Screening of crystals of space group Fm-3m that contain tungsten for formation energy

Which of 14 crystals of space group Fm-3m that contain tungsten has a formation energy of 0.6970 eV/atom, within 0.1000 eV/atom? To answer this, the formation energy is calculated for one candidate at a time with r2SCAN in VASP.

For each candidate, the mean nearest-neighbour distance is known from earlier calculations and is given here.

```json
[
  {"candidate": "Sr2PdWO6", "mean nearest-neighbour distance (Å)": 2.129},
  {"candidate": "Co7W", "mean nearest-neighbour distance (Å)": 2.508},
  {"candidate": "AgW3", "mean nearest-neighbour distance (Å)": 2.763},
  {"candidate": "K2WSnO6", "mean nearest-neighbour distance (Å)": 2.119},
  {"candidate": "Ba2MgWO6", "mean nearest-neighbour distance (Å)": 2.144},
  {"candidate": "Ba2MgWS6", "mean nearest-neighbour distance (Å)": 2.601},
  {"candidate": "Ca3WO6", "mean nearest-neighbour distance (Å)": 2.135},
  {"candidate": "Ba2ZnWS6", "mean nearest-neighbour distance (Å)": 2.596},
  {"candidate": "Sr3WO6", "mean nearest-neighbour distance (Å)": 2.181},
  {"candidate": "TaW3", "mean nearest-neighbour distance (Å)": 2.760},
  {"candidate": "Ba3WO6", "mean nearest-neighbour distance (Å)": 2.228},
  {"candidate": "Sr2NiWO6", "mean nearest-neighbour distance (Å)": 2.105},
  {"candidate": "Ni7W", "mean nearest-neighbour distance (Å)": 2.506},
  {"candidate": "WPb3S6", "mean nearest-neighbour distance (Å)": 2.630}
]
```

Guided by earlier results for crystals of space group Fm-3m that contain tungsten, in which a larger mean nearest-neighbour distance mostly came with a higher formation energy, the search picks its candidates accordingly.

For the first candidate, Sr2NiWO6, the formation energy comes out as −2.6536 eV/atom.

Because the last result is too low, TaW3 is chosen next for its larger mean nearest-neighbour distance, 2.760 Å. It yields −0.0831 eV/atom.

A larger mean nearest-neighbour distance is needed after this low result, and AgW3, at 2.763 Å, is calculated next, giving 0.7375 eV/atom.

The result matches the target of 0.6970 eV/atom within the tolerance, so this is the crystal that was looked for.